The transverse strain of HfSnO4 (Cmmm) depends on the strain along [010] under uniaxial stress, and PBEsol runs in VASP 6.6.1 are used to find where it reaches −0.152 %, within 0.020 %. Calculations can be performed at -2, -1, +1 and +2 % only.

A first calculation at −1 % gives 0.120 %. The result is too high, and because a crystal that is stretched in one direction usually shrinks across it, the search moves to +2 %. This run gives −0.210 %.

Between −1 % and +2 % the result crosses the target, so +1 % is tried next and gives −0.110 %. Between +1 % and +2 % the result passes the target of −0.152 %, but both values stay outside the tolerance and no further setting is available. The best result is −0.110 %, at +1 %. A straight line through the two results reaches the target at about +1.4 %.